At which biaxial strain in the (11-20) plane does the volume per atom of Zn2SiSnO6 (R3) reach 10.02 Å³, within 0.02 Å³? We answer this with a series of PBEsol calculations in VASP 6.6.1. Only the settings 0, +1.2, +2.4 and +3.6 % were available for the calculations, and any answer must be drawn from them.

At 0 %, the initial run gives 9.87 Å³. The value so far was too low. Because stretching a crystal usually gives it more volume, the next run used +1.2 %, which gave 10.01 Å³. The result falls within the tolerance, which ends the search after two runs.